TiAl3 (I4/mmm): setting the volume per atom by strain along [110] under uniaxial stress

Calculations in MACE 0.3.16 with MACE-MPA-0 are used here. They should find the strain along [110] under uniaxial stress at which TiAl3 (I4/mmm) reaches a volume per atom of 15.53 Å³, within 0.02 Å³. We may pick from -2, -1, 0, +1 and +2 %. No other setting can be run.

Run one is at -1 %. It yields 15.46 Å³.

We know that stretching a crystal usually gives it more volume. The current value is too low. This points to 0 % as the next setting. The result is 15.57 Å³. At this point the search stops. Neither -1 % nor 0 % is within the tolerance, although 15.53 Å³ lies between their results. The two are neighbours. Closest is 0 %, with 15.57 Å³. Interpolating linearly gives about -0.4 % for the target.